# Reaching a target mean nearest-neighbour distance in Sn3Se2S4 (single layer) by varying the biaxial strain in its plane

The aim is to find the biaxial strain in its plane at which the mean nearest-neighbour distance of Sn3Se2S4 (single layer) reaches 2.610 Å, within 0.001 Å. Calculations with PBEsol in VASP are used to answer this. Runs can be performed at 0, +0.5, +1 and +1.5 %, and at no settings in between.

Starting from 0 %, the first result is 2.600 Å. At this point the result is too low. It is known that stretching a crystal usually moves its atoms apart. This points the search toward +1 %, where the value is 2.610 Å. Since this falls within the tolerance, the search is finished.